The target is a volume per atom of 11.934 Å³ for Mn3Ni8Pt (P4/mmm), within 0.020 Å³, and the setting to find is the biaxial strain in the (001) plane. The runs used PET-OMat-S in UPET. The setup allows runs at 0, +1.2, +2.4 and +3.6 % and at no other settings.

I started at 0 %, which gives 11.709 Å³. The value so far is too low. Since stretching a crystal usually gives it more volume, the next run was +1.2 %, which gave 11.825 Å³. From a straight line through the last two points, the target falls at about +2.3 %. At +2.4 %, the nearest setting, the result is 11.932 Å³. This meets the target of 11.934 Å³ within the tolerance, and the search stops after three runs.

The runs above, in the order they were done:

| strain (%) | volume per atom (Å³) |
|---|---|
| 0 | 11.709 |
| 1.2 | 11.825 |
| 2.4 | 11.932 |